### The biaxial strain in the (0001) plane required for a set density in ZrMoN2 (P-3m1)

Which biaxial strain in the (0001) plane gives ZrMoN2 (P-3m1) a density of 8.12 g/cm³, to within 0.01 g/cm³? Calculations with PBEsol in the unnamed code are used to find out. Consider only 0, +0.5, +1 and +1.5 %, since runs at any other setting are not possible here.

A first calculation at 0 % gives 8.24 g/cm³. With the value too high, the next setting is chosen on the side indicated by the fact that stretching a crystal usually lowers its density. This is +1 %, and the result is 8.13 g/cm³. This lies within the tolerance, and the search ends.